Calculations with PET-MAD-S 1.6 in UPET 0.3.1, done for one candidate at a time, are used to find which of 10 crystals that contain indium has an elastic constant C13 of 27.76 GPa, within 4.00 GPa.

From earlier calculations, the mean nearest-neighbour distance of every candidate is already known, as listed below.

| candidate | structure | mean nearest-neighbour distance (Å) |
|---|---|---|
| In2CuBiSe2 | I-4m2 | 2.5985 |
| ScGa6InN8 | P-42m | 1.9804 |
| Ga2InSb2N | I-4m2 | 2.4125 |
| ScInN2 | I4_1/amd | 2.2434 |
| InB4N5 | R3m | 1.6417 |
| In4Sb2AsP | P3m1 | 2.6755 |
| AlInP2 | P3m1 | 2.4153 |
| YAlIn2N4 | P3m1 | 2.0674 |
| In5Sb3As2 | R3m | 2.7149 |
| GaInAs2 | P-4m2 | 2.5196 |

Earlier results for crystals that contain indium show that those with a larger mean nearest-neighbour distance mostly have a lower elastic constant C13. This guides the choice of candidates. Starting with Ga2InSb2N, the calculation gives 56.37 GPa. The next candidate, In2CuBiSe2, has a larger mean nearest-neighbour distance (2.5985 Å), as the last result was too high. It gives 40.60 GPa. For In5Sb3As2, chosen for its larger mean nearest-neighbour distance of 2.7149 Å after a result that was too high, the calculation gives 29.09 GPa. This is the crystal that was looked for, and the search ends here.